Target for this search: a longitudinal speed of sound of 7.693 km/s, within 0.200 km/s, among 13 crystals of space group Fm-3m. Candidates are calculated in turn with SevenNet-0+D3(BJ) in SevenNet. The table gives the known mean atomic mass of every candidate.

```
candidate   mean atomic mass (u)
NaLi7F8                     14.0
Ba2TiPbO6                   62.6
NaCeTi2O6                   35.5
Ba2ScNbO6                   50.9
Ba2TaAlO6                   57.9
NaScTi2O6                   26.0
SrTi2PbO6                   48.7
Cs2GePbCl6                  75.8
Ba2NbAlO6                   49.1
K2PdF6                      33.2
BaSrZr2O6                   50.3
NaTi2BiO6                   42.4
Ba2TaAsO6                   62.7
```

For crystals of space group Fm-3m, earlier results indicate that longitudinal speed of sound mostly falls where mean atomic mass is higher. The search uses this to pick candidates.

A first calculation on Ba2ScNbO6 yields 6.600 km/s. Since the result is too low, NaTi2BiO6 is chosen next for its lower mean atomic mass of 42.4 u, and it gives 6.971 km/s. From the last two results, a straight line points to a mean atomic mass of about 25.9 u. Closest to that is NaScTi2O6, with 26.0 u, which gives 9.220 km/s. Next, NaCeTi2O6 is chosen, since its mean atomic mass of 35.5 u lies nearest to the 37.1 u given by a straight line through the last two results. It gives 7.824 km/s. The search is complete after four runs, since this crystal meets the target.